At what biaxial strain in the (0001) plane does Ni5Ru3Si2Ge2 (P3m1) reach a density of 8.97 g/cm³, within 0.01 g/cm³? Calculations with MACE-MPA-0 in MACE can answer that, as follows. Runs can be set up at -0.8, 0, +0.8 and +1.6 %, but not at any setting other than these.

The first run, at −0.8 %, gives 9.11 g/cm³. So far the result is too high, and because stretching a crystal usually lowers its density, the search moves to 0 %. That run gives 9.04 g/cm³.

Fitting a straight line to the last two runs gives roughly +0.80 %. Taking the nearest available setting, +0.8 %, the result is 8.97 g/cm³. That counts as a match for the target, and the search is finished after three runs.

For reference, the table below lists every run from above in the order they were run.

```
strain (%)  density (g/cm³)
−0.8                   9.11
0                      9.04
0.8                    8.97
```